**Crystals of two elements: locating a target minimum direct gap**

We seek, among 14 crystals of two elements, a crystal whose minimum direct gap is 5.942 eV to within 0.200 eV. Each candidate is calculated in turn using GLLB-SC in GPAW 26.7.0. These calculations start from structures relaxed with r2SCAN+D3(BJ).

The mean atomic mass is already known for each candidate:

| candidate | structure | mean atomic mass (u) |
|---|---|---|
| BiI | C2/m | 167.9 |
| GaS | C2/m | 50.9 |
| GaS | P-6m2 | 50.9 |
| GaSe | P-6m2 | 74.3 |
| ZrCl4 | P2/c | 46.6 |
| InTe | R3m | 121.2 |
| BaI2 | P-62m | 130.4 |
| Te2C | rutile | 89.1 |
| AsCl3 | P2_12_12_1 | 45.3 |
| PI3 | P6_3 | 102.9 |
| ScCl3 | R-3 | 37.8 |
| MgCl2 | R-3m | 31.7 |
| HgI | I4/mmm | 163.7 |
| ZrS2 | CdI2 type | 51.8 |

The choice is guided by a trend seen in earlier results for crystals of two elements: a higher mean atomic mass mostly comes with a smaller minimum direct gap.

The first candidate is GaSe. Its minimum direct gap comes out as 1.755 eV.

This is too low, so a crystal with a lower mean atomic mass is tried next: MgCl2, whose mean atomic mass is 31.7 u. It gives 9.494 eV.

The result exceeds the target. We therefore choose ZrS2, whose mean atomic mass is higher (51.8 u), and obtain 2.682 eV.

From the last two results, a linear estimate gives a mean atomic mass of roughly 42.2 u. Among the candidates left, AsCl3 is nearest with 45.3 u. The result is 6.246 eV.

This result is too high. A crystal with a higher mean atomic mass is tried next. That is GaS (C2/m), with a mean atomic mass of 50.9 u. It gives 3.127 eV.

The result falls short of the target. We therefore choose ZrCl4, whose mean atomic mass is lower (46.6 u), and obtain 6.008 eV.

The result meets the target of 5.942 eV, so this is the crystal that was looked for.